# Target density of Tl3GeF7 (P4/mbm): search over biaxial strain in the (001) plane

For Tl3GeF7 (P4/mbm), the biaxial strain in the (001) plane is to be found at which the density equals 7.27 g/cm³ to within 0.01 g/cm³. The question is answered by calculations with r2SCAN, using VASP. No settings other than -1.6, -0.8, 0, +0.8 and +1.6 % were considered in the calculations.

At 0 %, the first run yields 7.25 g/cm³. The next run used −0.8 %, which gave 7.30 g/cm³. This setting was chosen on the side indicated by physics, since stretching a crystal usually lowers its density and the preceding value was too low. Although 7.27 g/cm³ is bracketed by the results for −0.8 % and 0 %, which are neighbouring settings, neither result is close enough to it. No finer setting is available. The best result is 7.25 g/cm³, for 0 %, and linear interpolation puts the target at about −0.32 %.